**Matching a wanted minimum direct gap among crystals that contain cadmium**

The question is which of 11 crystals that contain cadmium has a minimum direct gap of 3.1 eV, within 0.1 eV. The minimum direct gap is calculated with r2SCAN+D3(BJ) in GPAW, for one candidate at a time.

For each candidate, the formation energy is already known from earlier calculations. The following table gives these values.

| candidate | structure | formation energy (eV/atom) |
|---|---|---|
| K2CdBr2F2 | P4/mmm | −2.28 |
| Cd3Bi2S2Cl8 | C2/m | −1.11 |
| ZnCdSeS | P3m1 | −0.80 |
| CdSnS2 | R3m | −0.47 |
| Cs2CdCl2F2 | P4/mmm | −2.36 |
| ZnCdTe2 | P-4m2 | −0.52 |
| MgCd3Se2S2 | Cmm2 | −0.98 |
| ZnCdSe2 | R3m | −0.75 |
| CdSe | zinc blende | −0.73 |
| Zn2CdS3 | P3m1 | −0.95 |
| CdPbTe2 | R3m | −0.28 |

Earlier results for crystals that contain cadmium show that those with a higher formation energy mostly have a smaller minimum direct gap. This guides the choice.

The search starts with ZnCdSeS. It gives 1.2 eV. Since this is too low, K2CdBr2F2 is chosen next. Its formation energy, −2.28 eV/atom, is lower. It gives 4.1 eV. This lies above the target. A crystal with a higher formation energy is tried next: Cd3Bi2S2Cl8, at −1.11 eV/atom. The result is 3.1 eV. This is the crystal that was looked for. The search ends here.